The search seeks, among 11 crystals that contain arsenic, one with a band gap of 0.889 eV to within 0.200 eV, calculating each candidate in turn with vdW-DF-cx in Quantum ESPRESSO 7.5. Structures had previously been relaxed with PBEsol.

Known values of mean atomic mass for the candidates are as follows.

```
candidate   structure  mean atomic mass (u)
Cd4AsPCl2          Pm                    78
NbAs2          I4/mmm                    81
Al2GaSbAs2       Imm2                    66
Al2BSbAs2        Imm2                    56
AlIn3SbAs3       Pmm2                    90
Cd2AsCl          P3m1                    84
KAsF6            R-3m                    29
AlAsO4         P3_121                    28
Al2InSbAs2       Imm2                    73
RuAs2            Pnnm                    84
SrMg2As2        P-3m1                    57
```

For crystals that contain arsenic, earlier results indicate that the band gap mostly falls as the mean atomic mass rises: a higher mean atomic mass usually means a smaller band gap. This informs the selection. AlIn3SbAs3 is taken first and gives 0.000 eV. To raise the result, Cd4AsPCl2, with a lower mean atomic mass of 78 u, is calculated next: 0.000 eV. Too low, so the search turns to a lower mean atomic mass, choosing Al2GaSbAs2 (66 u), which gives 1.054 eV. Al2GaSbAs2 meets the target of 0.889 eV with 1.054 eV, after three runs.